We searched for the pressure at which Ga4Bi2SbP (I-42m) had a volume per atom of 27.836 Å³, allowing a deviation of 0.050 Å³. All runs used PBE+D3 in GPAW 26.7.0. We could only run calculations at 0, 0.5, 1, 1.5 and 2 GPa, so we limited the search to these settings.

Our first run was at 0 GPa. It gave 28.340 Å³. We were too high at this stage. Since pressure lowers the volume per atom, we moved to 1 GPa, on the side that should correct this. That run gave 27.811 Å³.

Since this was close enough to the target of 27.836 Å³, no further runs were needed. An interpolation between the runs put the exact value of 27.836 Å³ at about 0.953 GPa.